Which of 10 films with (110) faces has an electron affinity of 5.06 eV, within 0.10 eV? Candidates were calculated one at a time using WC in SIESTA. The mean nearest-neighbour distance of each candidate was already known from earlier calculations and is listed below.

| candidate | crystal structure | film | mean nearest-neighbour distance (Å) |
|---|---|---|---|
| CuInS2(110) | I-42d | 5.9 Å | 2.299 |
| Mg2Cd3O5(110) | – | 9 Å, Mg at the surface | 2.053 |
| InBi(110) | zinc blende | 9.7 Å | 2.918 |
| YVO4(110) | I4_1/amd | 5.0 Å | 1.801 |
| SnS2(110) | I-42d | 7.8 Å | 2.371 |
| GaCuSe2(110) | I-42d | 7.9 Å | 2.390 |
| BaTe(110) | – | 10 Å, Ba at the surface | 3.352 |
| BaPbTe2(110) | – | 10 Å, Pb at the surface | 3.216 |
| K2IBr(110) | P4/mmm | 14.8 Å | 3.441 |
| NbBO4(110) | I4_1/amd | 6.5 Å | 1.579 |

Earlier results for films with (110) faces showed that those with a larger mean nearest-neighbour distance mostly had a smaller electron affinity. This trend was used to choose the next candidate.

Run one was done for K2IBr(110) and gave 1.44 eV. Too low. The next candidate, NbBO4(110), had a smaller mean nearest-neighbour distance (1.579 Å) and gave 5.09 eV. The result met the target of 5.06 eV within the tolerance, so this was the crystal being sought.